### Tuning the density of Ba2YInSe5 (Cmc2_1) by biaxial strain in the (001) plane

This experiment determines, with PBEsol in VASP 6.6.1, the biaxial strain in the (001) plane at which Ba2YInSe5 (Cmc2_1) has a density within 0.006 g/cm³ of 5.608 g/cm³. Calculations can be carried out at the following settings only: -1, -0.5, 0, +0.5 and +1 %.

Run 1, at 0 %, gives 5.580 g/cm³. The current result is too low. It is known that stretching a crystal usually lowers its density, so the search moves to -1 %, where the value is 5.637 g/cm³. A straight line through the last two runs reaches the target at about -0.49 %. The nearest available setting is -0.5 %, which gives 5.608 g/cm³. That lies within the tolerance, and no further runs are needed.